**Screening of crystals that contain nitrogen for a given minimum direct gap**

We looked for a minimum direct gap of 1.709 eV, within 0.070 eV, among 13 crystals that contain nitrogen. One candidate at a time was calculated with HSE06@PBE in GPAW. The geometries come from an earlier relaxation with PBEsol. For all candidates, the mean atomic mass is known in advance, as listed below.

| candidate | mean atomic mass (u) |
|---|---|
| La3Al3N2O6 (Cm) | 44 |
| Be2CdN2 (P-3m1) | 32 |
| YAlInN3 (C2/m) | 45 |
| Li3TlH8N4 (I-4) | 18 |
| Si5PbN8 (Pm) | 33 |
| CdGe2SnN4 (Cm) | 54 |
| YAlGaN3 (Imm2) | 38 |
| NaLi3H8N4 (I-4) | 7 |
| YAlInN3 (Imm2) | 45 |
| Al2Ga3InN6 (Cm) | 38 |
| ZnTeH4N2 (P2_1) | 28 |
| CaPCN (R3m) | 24 |
| AlB2N3 (I-4m2) | 15 |

Among crystals that contain nitrogen, a higher mean atomic mass mostly goes with a smaller minimum direct gap, according to earlier results. We use this to guide the search.

For the first candidate, Si5PbN8, the minimum direct gap came out as 3.019 eV. The value was too high. The next candidate, CdGe2SnN4, has a higher mean atomic mass of 54 u, and it gave 1.675 eV. It is therefore the crystal that was looked for. The search required two runs.